At which biaxial strain in the (001) plane does the volume per atom of TiSiO4 (Pmma) come to 20.79 Å³, within 0.01 Å³? This was answered with PBE calculations in VASP. Runs were possible only at 0, +0.75, +1.5 and +2.25 %.

The first run, at +2.25 %, gave 21.02 Å³. The value so far was too high. Since stretching a crystal usually gives it more volume, the next run used +0.75 %, which gave 20.87 Å³. The last two results, joined by a straight line, pointed to about -0.05 %. The nearest setting was 0 %, which gave 20.79 Å³. The result fell inside the tolerance, so no further runs were made. The search took three runs.

The table below records every run from this study in the order it was carried out.

| strain (%) | volume per atom (Å³) |
|---|---|
| 2.25 | 21.02 |
| 0.75 | 20.87 |
| 0 | 20.79 |